Locating the strain along [0001] under uniaxial stress at which MnCo (WC type) attains a target density of states near the Fermi level

The question addressed is which strain along [0001] under uniaxial stress brings the density of states near the Fermi level of MnCo (WC type) to 1.30 states/eV per atom, within 0.01 states/eV per atom. Answers are obtained from LDA calculations carried out in Quantum ESPRESSO. Within this study, a crystal can be evaluated at -3, -1.5, 0, +1.5 and +3 % only.

At -3 %, the initial calculation yields 1.18 states/eV per atom. The initial calculation was made at an extreme setting and produced a value below the target. This leaves only settings on one side, and the search proceeds to 0 %, for which the result is 1.23 states/eV per atom. A linear estimate from the two latest runs gives approximately +4.2 %. The nearest available setting is +3 %, where the result is 1.30 states/eV per atom. This is within the tolerance around the target, and no further runs are needed. The search required three runs in total.